Target: a mean nearest-neighbour distance of 1.8869 Å for SiC (P6_3mc), within 0.0006 Å. Setting to vary: biaxial strain in the (10-10) plane. Each value is calculated with r2SCAN in the unnamed code. The setting is limited to a fixed set. It can take -1, -0.5, 0, +0.5 and +1 %, and nothing in between.

The first run is at 0 %. It gives 1.8850 Å. The value so far is too low. Since stretching a crystal usually moves its atoms apart, the next setting is +0.5 %. It gives 1.8867 Å. That is close enough to 1.8869 Å. We stop here.